### The density of ScAlO3 (R3c) as a function of biaxial strain in the (0001) plane

The question for ScAlO3 (R3c) is at which biaxial strain in the (0001) plane its density reaches 3.921 g/cm³, within 0.007 g/cm³. We answer it with rigid-ion Morse calculations in LAMMPS 22 Jul 2025. The calculations can only be run at the following settings: 0, +1, +2 and +3 %.

At 0 %, the starting point, the result is 3.967 g/cm³. As stretching a crystal usually lowers its density, and the present value is too high, the search moves towards +2 %. With this setting we obtain 3.871 g/cm³. Drawing a straight line through the last two results, we expect the target near +1.0 %. We run the closest available setting, +1 %, and obtain 3.919 g/cm³. The result therefore meets the target of 3.921 g/cm³ within the tolerance, and we end the search.